Calculations with PBE+D3(BJ) in VASP 6.6.1 are used to find the pressure at which W4Te3S5 (Pm) has a lattice parameter c of 12.8115 Å. A deviation of up to 0.0300 Å is accepted. The available settings are 0, 1, 2, 3 and 4 GPa, and no others can be run.

At 0 GPa, the first value is 12.9040 Å. So far the result is too high. It is known that pressure usually shortens the lattice parameters. This points to 1 GPa as the next setting, which gives 12.7462 Å. Among the available settings, none hits the target. The results for 0 GPa and 1 GPa bracket 12.8115 Å, and these two settings are neighbours. The better of them is 1 GPa, with 12.7462 Å. By linear interpolation, the target would be reached at roughly 0.6 GPa.